Runs with PET-MAD-S 1.6+D3(BJ) in UPET are used to find the biaxial strain in the (0001) plane at which Sb2TeSe2 (R3m) reaches a volume per atom of 29.44 Å³. A deviation of up to 0.04 Å³ is accepted. Calculations are available only at -1, 0, +1 and +2 %.

The starting point is 0 %. There the value is 28.89 Å³. A result that is too low calls for a change of setting. The change is chosen because stretching a crystal usually gives it more volume. +1 % is taken next. It yields 29.18 Å³. By a straight line through the last two results, the target lies at about +1.9 %. Of the available settings, +2 % is nearest. It yields 29.44 Å³. The target of 29.44 Å³ is reached within the tolerance. The search ends after three runs.

The following table repeats the runs from the text. Their order matches the order in which they were made.

| strain (%) | volume per atom (Å³) |
|---|---|
| 0 | 28.89 |
| 1 | 29.18 |
| 2 | 29.44 |